**Screening crystals that contain selenium for a target effective electron mass**

The question was which of 12 crystals that contain selenium had an effective electron mass of 0.14 mₑ, within 0.01 mₑ. The effective electron mass was calculated with PBEsol+D3(BJ) in SIESTA 5.4.2, one candidate at a time.

The band gap of each candidate was known from earlier calculations and is listed in the following table.

```
candidate           band gap (eV)
Cd4HgSe5 (I-4m2)             0.34
Na4Mg2SeS3 (Fmm2)            2.75
Zn4Te2SeS (P-42m)            1.10
Zn2HgTe2Se (I-4m2)           0.38
In4Se3S (P3m1)               0.45
Zn7Se3S4 (R3m)               1.68
MgCd4Se5 (I-4m2)             1.01
Zn4Te3Se (P-43m)             1.25
In4TeSe2S (Pm)               0.36
Mg5SeS4 (I-4m2)              3.01
Zn4TeSeS2 (P-42m)            1.26
Cs4SeS4 (P-43m)              1.40
```

Earlier results for crystals that contain selenium had shown that those with a larger band gap mostly had a larger effective electron mass, and this guided the choice. The first crystal calculated was Zn4Te3Se. Its effective electron mass came out at 0.09 mₑ. Since the result was too low, the search moved to Cs4SeS4, a crystal with a larger band gap of 1.40 eV. Its value was 2.80 mₑ. Too high a value led to Zn4TeSeS2, whose band gap of 1.26 eV was smaller. The calculation gave 0.14 mₑ. This crystal matched the target, and the search was complete after three runs.